**Finding the pressure that gives Sn3Te2Se (I4/mmm) a prescribed lattice parameter c**

The question to be answered is at which pressure the lattice parameter c of Sn3Te2Se (I4/mmm) reaches 18.55 Å, within 0.03 Å. It is answered by calculations with SevenNet-0 in SevenNet 0.13.0. It is assumed that runs are possible at 0, 1, 2, 3 and 4 GPa and at no other settings.

First, the calculation is carried out at 4 GPa. The result is 18.36 Å.

It is known that pressure usually shortens the lattice parameters. With the current value too low, the setting is therefore moved to 3 GPa, and 18.48 Å is obtained.

If the last two points are joined by a straight line, the target is met at roughly 2.4 GPa. At 2 GPa, the nearest setting that can be used, the result is 18.61 Å.

Between 2 GPa and 3 GPa, which are neighbours among the available settings, the result passes through 18.55 Å. Neither value is within the tolerance, however. The setting 2 GPa comes closest, giving 18.61 Å. If a straight line is drawn between the two results, the target is met at about 2.5 GPa.